Target: a mean nearest-neighbour distance of 2.4808 Å, give or take 0.0300 Å. Candidates: 12 crystals of space group P3m1. Method: PBE+D3 in Quantum ESPRESSO, one crystal per run. The mean atomic mass is known for all candidates. Here it is:

| candidate | mean atomic mass (u) |
|---|---|
| LiSbO2 | 40 |
| GaAlAs2 | 62 |
| Zn5CdTe6 | 100 |
| Al2GaN3 | 28 |
| Al4Te2SeS | 59 |
| Zn5CdS6 | 53 |
| InAlN2 | 42 |
| In4Se3S | 91 |
| AlGaInSb3 | 96 |
| Al2GaSb3 | 81 |
| Zn2SbI | 95 |
| ZnCd2Se3 | 88 |

The choice is guided by earlier results for crystals of space group P3m1, in which a higher mean atomic mass mostly meant a larger mean nearest-neighbour distance. First candidate: Zn5CdTe6. Its mean nearest-neighbour distance comes out at 2.6605 Å. Too high. So next a crystal with a lower mean atomic mass: ZnCd2Se3, whose mean atomic mass is 88 u. It gives 2.5490 Å. Linear estimate from the last two results: a mean atomic mass of about 81 u. The closest remaining candidate is Al2GaSb3 (81 u). Result: 2.6760 Å. That is further off, although the mean atomic mass of Al2GaSb3 pointed the other way. So the mean atomic mass is only a guide. The search continues. Since that is too high, we pick a crystal with a lower mean atomic mass, namely GaAlAs2 at 62 u. It gives 2.4655 Å. That settles it. This crystal is the one looked for.